Selecting by minimum direct gap from a set of crystals that contain gallium

The task is to find, among 11 crystals that contain gallium, one whose minimum direct gap is 2.153 eV to within 0.060 eV. Each candidate is calculated in turn with r2SCAN+D3(BJ) in GPAW. The structures were not relaxed with the same method: that step was done earlier with PBE+D3(BJ). To guide the search, we use the mean atomic mass of each candidate, which is already available:

```
candidate,mean atomic mass (u)
GaB5P2N4 (Amm2),20
GaSbI3Cl3 (P3),85
GaInTeSe (P-6m2),98
GaTlS2 (P-6m2),85
GaInS2 (P-3m1),62
GaS (R3m),51
Ga8Se7S (P3m1),71
GaTe (R3m),99
GaTe (P6_3/mmc),99
ZnGa2S4 (I-4),48
Ga3InSe4 (P3m1),80
```

We can be guided by a trend seen before in crystals that contain gallium: those with a higher mean atomic mass mostly have a smaller minimum direct gap.

Starting with Ga8Se7S, we find a minimum direct gap of 1.257 eV.

The result is below the target. The next candidate should have a lower mean atomic mass, so we take ZnGa2S4 (48 u) and obtain 2.959 eV.

A straight line through the last two results puts the target at a mean atomic mass of about 59 u. Of the remaining crystals, GaInS2 comes nearest (62 u), and it gives 1.423 eV.

From a straight line through the last two results we estimate a mean atomic mass of 55 u. The nearest candidate left is GaS, with 51 u, giving 2.136 eV.

This is the crystal we were looking for, so the search ends after four runs.